The biaxial strain in the (0001) plane is varied until the calculated volume per atom of Ti12Si4BC (P-62m) comes within 0.020 Å³ of 14.374 Å³. All runs use SevenNet-l3i5 in SevenNet 0.13.0. Runs are restricted to the settings -1.6, -0.8, 0, +0.8 and +1.6 %.

The search begins at -1.6 %, where the result is 14.273 Å³. At this stage the result was too low. It is known that stretching a crystal usually gives it more volume. Accordingly, the search moved to 0 %, where the calculated value was 14.484 Å³. The straight line through the two most recent points crosses the target at about -0.83 %. A run at -0.8 %, the nearest available setting, gives 14.376 Å³. As this is within the tolerance of the target value, no further runs were made. The search required three runs.